To find the pressure that gives Al6CuRu2 (C2/m) a density of 5.700 g/cm³ within 0.020 g/cm³, I ran PBEsol calculations in SIESTA 5.4.2. The setup allows runs at 0, 2.5, 5 and 10 GPa and at no other settings.

I started at 10 GPa, which gives 6.034 g/cm³. The value so far is too high. Since pressure raises the density, the next run was 2.5 GPa, which gave 5.791 g/cm³.

A straight line through the last two runs reaches the target at about -0.3 GPa. The nearest available setting is 0 GPa, which gives 5.702 g/cm³. That is close enough to 5.700 g/cm³, so no further runs are needed.